### Picking one of the crystals that contain copper by its longitudinal speed of sound

Here is the question. Which of these 11 crystals that contain copper has a longitudinal speed of sound of 6.137 km/s, within 0.090 km/s? We calculate the longitudinal speed of sound one candidate at a time, with PET-OMat-S in UPET.

Before any run, we have the mean atomic mass of each candidate. It is listed below.

| candidate | mean atomic mass (u) |
|---|---|
| CrCo2CuO4 (C2/m) | 37.2 |
| CoCuAg2 (Pmm2) | 84.6 |
| Cu2HgGeTe2S2 (Fmm2) | 90.0 |
| Al3NiCu2 (P-3m1) | 44.5 |
| In4CuPd (P4/mmm) | 104.9 |
| Co4CuIrWMo (Pm) | 96.4 |
| CoCu2Pt2Rh (Pmm2) | 113.2 |
| CuPd2Sb (P3m1) | 99.5 |
| FeCo2Cu (P4/mmm) | 59.3 |
| AlCuRu2 (Heusler) | 73.2 |
| Cu3Ir (I4/mmm) | 95.7 |

Among crystals that contain copper, earlier results link the two properties. A higher mean atomic mass mostly comes with a lower longitudinal speed of sound. That guides the next choice.

We start with Cu2HgGeTe2S2. The result is 3.606 km/s. That is too low. So we want a crystal whose mean atomic mass is lower. We take CrCo2CuO4, with a mean atomic mass of 37.2 u. It gives 6.116 km/s. That is close enough to the target. This crystal is the one, and it took two runs to find.